There are 13 crystals that contain silicon to choose from, and the target is a band gap of 1.95 eV, within 0.20 eV. Each candidate gets its own optB86b-vdW calculation in VASP. Before these calculations, the crystal structures had been relaxed with PBE. Known values of mean atomic mass for all candidates are collected below.

| candidate | structure | mean atomic mass (u) |
|---|---|---|
| Hf2SiN4 | I-42d | 63.0 |
| Si2Ge | C2/m | 42.9 |
| Sc2SiGeO7 | Cm | 27.5 |
| Si2GeC | P3m1 | 35.2 |
| TiV2Si2C5 | R3m | 26.6 |
| TiTaSiGe | Cm | 82.4 |
| Si3SnO8 | P-4 | 27.6 |
| ZrSiC2 | Cm | 35.8 |
| Ta2VSi6 | C222 | 64.6 |
| TiSiO4 | Pmn2_1 | 23.3 |
| HfSi3O8 | P-4 | 32.6 |
| Si3CO8 | C2/m | 18.7 |
| Ni3Pd2Pt2IrSi4 | Pm | 90.3 |

A useful pattern holds for crystals that contain silicon in earlier results: a higher mean atomic mass mostly comes with a smaller band gap. First up is Si2Ge, with a result of 0.56 eV. To bring the value up, a crystal with a lower mean atomic mass is chosen: TiSiO4, at 23.3 u. It gives 1.63 eV. Below the target, then. Next in line is Si3CO8, chosen for its lower mean atomic mass of 18.7 u, and it gives 3.16 eV. In the end, no crystal turned up. Between 18.7 u and 23.3 u is where the mean atomic mass of the sought crystal ought to fall, according to both the rule behind the search and the values obtained so far, but every candidate not yet tried lies outside that band. The best near miss was TiSiO4, at 1.63 eV.